The question here is at which biaxial strain in the (0001) plane the volume per atom of Ba2N (R-3m) comes to 33.7 Å³, to within 0.1 Å³. Calculations with PBEsol in the unnamed code are used to find it. We are restricted here to a fixed set of settings, namely 0, +1, +2 and +3 %.

The first run, at 0 %, gives 33.3 Å³.

We know that stretching a crystal usually gives it more volume. With the current value too low, this points to +1 % as the next setting, and the run there gives 33.9 Å³. At this point the search stops. The results for 0 % and +1 %, two adjacent settings, enclose the target of 33.7 Å³, but neither is within the tolerance, and no setting lies between them. Of the two, +1 % comes closest with 33.9 Å³. Interpolating linearly, one would expect the target near +0.7 %.